The aim here is to find which of 14 crystals that contain aluminium has a band gap of 3.09 eV within 0.10 eV, calculating the band gap with RPBE in GPAW 26.7.0 for one candidate at a time. The geometries were taken from an earlier relaxation with PBE.

The following table gives the known mean atomic mass of each candidate.

```json
[
  {"candidate": "AlGaO3", "structure": "R3c", "mean atomic mass (u)": 28.9},
  {"candidate": "AlGaO3", "structure": "Cm", "mean atomic mass (u)": 28.9},
  {"candidate": "LuYAl2O6", "structure": "R32", "mean atomic mass (u)": 41.4},
  {"candidate": "Al2In4As3P3", "structure": "Cm", "mean atomic mass (u)": 69.2},
  {"candidate": "TiTaAlC", "structure": "R3m", "mean atomic mass (u)": 67.0},
  {"candidate": "LaYAl2O6", "structure": "P-3m1", "mean atomic mass (u)": 37.8},
  {"candidate": "AlGa2InO6", "structure": "Cm", "mean atomic mass (u)": 37.7},
  {"candidate": "TiAl2PbO6", "structure": "P4/mmm", "mean atomic mass (u)": 40.5},
  {"candidate": "Al4RhIr3", "structure": "Im-3m", "mean atomic mass (u)": 98.4},
  {"candidate": "Al2CuPt", "structure": "Cm", "mean atomic mass (u)": 78.1},
  {"candidate": "BaZrAl4Si3Ge", "structure": "Pm", "mean atomic mass (u)": 49.3},
  {"candidate": "AlGaB2N4", "structure": "P3m1", "mean atomic mass (u)": 21.8},
  {"candidate": "Ba4Nb2AlFeO12", "structure": "Amm2", "mean atomic mass (u)": 50.5},
  {"candidate": "GaAlAs2", "structure": "R3m", "mean atomic mass (u)": 61.6}
]
```

For crystals that contain aluminium, previous results indicate that the band gap is mostly smaller when the mean atomic mass is higher, and the search made use of this.

Starting with Ba4Nb2AlFeO12, the calculation yields 0.36 eV. To raise the value, the search moves to a lower mean atomic mass and takes AlGaB2N4 (21.8 u), which gives 3.61 eV. Being too high, the result leads to AlGaO3 (Cm), a candidate with a higher mean atomic mass of 28.9 u. Its calculation gives 3.10 eV. That matches 3.09 eV within the tolerance, so this crystal is the one being looked for.